# Screening crystals that contain yttrium for a chosen value of the mean nearest-neighbour distance

To find which of 13 crystals that contain yttrium reaches a mean nearest-neighbour distance of 2.88 Å within 0.05 Å, the candidates are calculated one by one with rev-vdW-DF2 in VASP 6.6.1. Each candidate's mean atomic mass is known in advance, as the following table shows.

```
candidate           mean atomic mass (u)
Y2AlAuSe5 (P3m1)                   88.51
YZn2 (cubic Laves)                 73.22
YRh (CsCl type)                    95.91
YAlB2N4 (P-6m2)                    24.19
YCl (wurtzite)                     62.18
YAlBN3 (Cmcm)                      28.12
YGa2B3As6 (P3m1)                   59.19
YCl (CsCl type)                    62.18
YZn (CsCl type)                    77.14
YGa4InN6 (P3m1)                    47.22
YAl3B2N6 (Cm)                      22.96
LaYO3 (P3m1)                       55.16
Y2GaBN4 (Pmm2)                     39.30
```

Earlier results for crystals that contain yttrium show that those with a higher mean atomic mass mostly have a larger mean nearest-neighbour distance. This guides the choice among the candidates. Starting with YCl (wurtzite), the calculation gives 2.69 Å. Since the value is too low, a crystal with a higher mean atomic mass is chosen next. This is YZn2, with 73.22 u, and it gives 2.87 Å. The tolerance is satisfied, which identifies this crystal as the one the search was looking for.